**Selecting a crystal from films with (010) faces that contain oxygen by its electron affinity**

The electron affinity of 13 films with (010) faces that contain oxygen is to be calculated with r2SCAN in GPAW, one candidate at a time, until one meets 5.285 eV within 0.100 eV. The table below gives the band gap of each candidate, taken from earlier calculations.

<table>
<tr><th>candidate</th><th>crystal structure</th><th>film</th><th>band gap (eV)</th></tr>
<tr><td>NaNO2(010)</td><td>Imm2</td><td>13.5 Å</td><td>2.3</td></tr>
<tr><td>ZrHfTi2O8(010)</td><td>Imm2</td><td>10.1 Å</td><td>2.2</td></tr>
<tr><td>Zr2HfTiO8(010)</td><td>Cmmm</td><td>6.8 Å</td><td>3.9</td></tr>
<tr><td>HfSiO4(010)</td><td>Cmmm</td><td>9.8 Å</td><td>1.7</td></tr>
<tr><td>Si2N2O(010)</td><td>Cmc2_1</td><td>8.3 Å</td><td>3.6</td></tr>
<tr><td>YNbO4(010)</td><td>Imm2</td><td>13.2 Å</td><td>4.2</td></tr>
<tr><td>HfTiO4(010)</td><td>P2_12_12</td><td>7.6 Å</td><td>3.0</td></tr>
<tr><td>Y2O3(010)</td><td>Pccn</td><td>18.2 Å</td><td>2.4</td></tr>
<tr><td>TiO2(010)</td><td>Pbcn</td><td>11.2 Å</td><td>3.0</td></tr>
<tr><td>ZrSiGe2O8(010)</td><td>Cmmm</td><td>9.6 Å</td><td>2.4</td></tr>
<tr><td>Zn2SnO4(010)</td><td>Pbam</td><td>14.6 Å</td><td>2.0</td></tr>
<tr><td>SiGeO4(010)</td><td>Pc</td><td>21.2 Å</td><td>3.6</td></tr>
<tr><td>Ba2TaBiO6(010)</td><td>C2/m</td><td>6.1 Å</td><td>3.4</td></tr>
</table>

For films with (010) faces that contain oxygen, earlier results indicate that the electron affinity is mostly smaller where the band gap is larger, and the search made use of this. Starting with ZrSiGe2O8(010), the calculated electron affinity is 4.758 eV. This is too low, so a crystal with a smaller band gap comes next: Zn2SnO4(010), whose band gap is 2.0 eV. It gives 4.412 eV. Against the rule of thumb, the step to Zn2SnO4(010) moved the result away from the target. The band gap is therefore not all that matters, and we carry on. Since the result lies below the target, we turn to a crystal with a smaller band gap, namely HfSiO4(010) (1.7 eV), which yields 5.328 eV. The search thus ends with this crystal as the one that was sought.